To find a crystal with a Debye temperature of 522.70 K, within 10.00 K, candidates from a set of 13 crystals of space group P2_1 are calculated one by one. The calculations use PET-OMat-S in UPET. For each candidate, the mean nearest-neighbour distance is already known from previous calculations. These values are listed below.

| candidate | mean nearest-neighbour distance (Å) |
|---|---|
| PdPtSiGe | 2.491 |
| AlGaInN3 | 1.960 |
| PdRuSi2 | 2.467 |
| CoPtSiGe | 2.409 |
| Co2SbAsS2 | 2.337 |
| Pt2SiGe | 2.468 |
| NiRuGe2 | 2.450 |
| Pt2Bi3P | 2.598 |
| FePdSiGe | 2.371 |
| Mn2AlSb | 2.556 |
| Mn2SiGe | 2.356 |
| CoIrGe2 | 2.381 |
| Mn2AlP | 2.295 |

Among crystals of space group P2_1, earlier results suggest that the Debye temperature mostly falls as the mean nearest-neighbour distance rises. The search uses this to choose the next candidate. The first candidate is CoIrGe2, and its Debye temperature comes out as 246.15 K. That is below the target. The next candidate therefore has a smaller mean nearest-neighbour distance: AlGaInN3, at 1.960 Å, which gives 577.39 K. That is above the target. The next candidate therefore has a larger mean nearest-neighbour distance: Mn2AlP, at 2.295 Å, which gives 572.99 K. To bring the result down, the search picks a crystal with a larger mean nearest-neighbour distance: Mn2SiGe (2.356 Å). It gives 524.49 K. This crystal fits the search, and no further candidates are needed.